Here the search runs over 10 crystals of space group C2/m that contain tungsten. The aim is a longitudinal speed of sound of 5.05 km/s, within 0.10 km/s, and each candidate is calculated separately with PET-OMat-S in UPET.

The table below gives the mean atomic mass of each candidate, which is known beforehand.

```
candidate  mean atomic mass (u)
Hf2TaW2C5                    97
CrW7                        167
NbW4                        166
Ti4CrWN6                     43
TaW2Mo2                     148
TiW4                        157
Ta2NbWO8                     64
VW2Si6                       65
Ti2VWO8                      38
WMoSi2Ge2                    80
```

For crystals of space group C2/m that contain tungsten, previous results indicate that the mean atomic mass and the longitudinal speed of sound tend to move in opposite directions, those with a higher mean atomic mass mostly having a lower longitudinal speed of sound. We use this to pick candidates. For VW2Si6, the first candidate, the calculation gives a longitudinal speed of sound of 7.03 km/s. To bring the value down, we move to a higher mean atomic mass and take NbW4, at 166 u. The calculation gives 5.02 km/s. This crystal satisfies the search, which ends here after two runs.